# Required strain along [100] under uniaxial stress for a target uniaxial stress in TaNbO4 (P2_1/c)

For TaNbO4 (P2_1/c), which strain along [100] under uniaxial stress gives a uniaxial stress of 3.2 GPa within 0.6 GPa? Calculations with r2SCAN in VASP answer this. Results can be obtained only for -3, -1.5, +1.5 and +3 %.

The first run is at -3 %. It gives -5.4 GPa.

Current result: too low. From physics, more stretching needs more tensile stress. So the search moves to +1.5 %. Result: 3.1 GPa.

That meets the target of 3.2 GPa within the tolerance. No further runs are needed.